The task is to find, among 14 crystals of space group P-4m2 that contain germanium, a crystal with a maximum zone-centre phonon frequency without LO shift of 369.57 cm⁻¹, within 30.00 cm⁻¹. Candidates are calculated one at a time with PET-OMat-S in UPET. Each candidate is listed below with its mean atomic mass, which is already known.

| candidate | mean atomic mass (u) |
|---|---|
| Si2GeSn | 61.88 |
| Zr2SiGeS2 | 57.88 |
| W2SiGeO8 | 49.70 |
| GeSn2C | 80.52 |
| Hf2SiGeO8 | 48.81 |
| Ga2FeMoGe2 | 72.75 |
| MnAl2ReGe2 | 73.40 |
| Zr2Hf4SiGeO16 | 52.21 |
| VGe2Sn | 78.73 |
| Ge3Pb | 106.27 |
| SiGe2Pb | 95.14 |
| Ge3Sn | 84.15 |
| Si14GeSn | 36.53 |
| GeSn4C3 | 72.94 |

In earlier results for crystals of space group P-4m2 that contain germanium, the maximum zone-centre phonon frequency without LO shift is mostly lower when the mean atomic mass is higher. This relation is used to select the next candidate.

1. The calculation for Ge3Pb, chosen first, gives a maximum zone-centre phonon frequency without LO shift of 231.16 cm⁻¹.
2. The value lies below the target, so Ge3Sn, whose mean atomic mass is lower at 84.15 u, is calculated next. It gives 247.92 cm⁻¹.
3. Since the value falls short of the target, a crystal with a lower mean atomic mass is chosen next. This is VGe2Sn, at 78.73 u, which gives 290.69 cm⁻¹.
4. From a straight line through the last two results, the target corresponds to a mean atomic mass of about 68.73 u. The nearest candidate left is Ga2FeMoGe2, with 72.75 u. It gives 245.17 cm⁻¹.
5. The result for Ga2FeMoGe2 moved away from the target, contrary to the working rule, so the mean atomic mass does not determine the outcome alone. The search continues. With the result too low, the search turns to a lower mean atomic mass. Si2GeSn, with 61.88 u, gives 363.43 cm⁻¹.

This crystal therefore meets the criterion, and the search stops after five runs.